Sought here is the biaxial strain in the (0001) plane at which TaMo3Se3S5 (P3m1) attains a mean nearest-neighbour distance of 2.458 Å, within 0.001 Å, as calculated with PET-OMat-S+D3(BJ) in UPET. For this search, the permitted settings are 0, +1, +2 and +3 % and no others.

The search begins at +1 %, which gives 2.465 Å. It is known that stretching a crystal usually moves its atoms apart. As the current value is too high, the next setting is 0 %, and it gives 2.458 Å. That is close enough to 2.458 Å, so the search stops after two runs.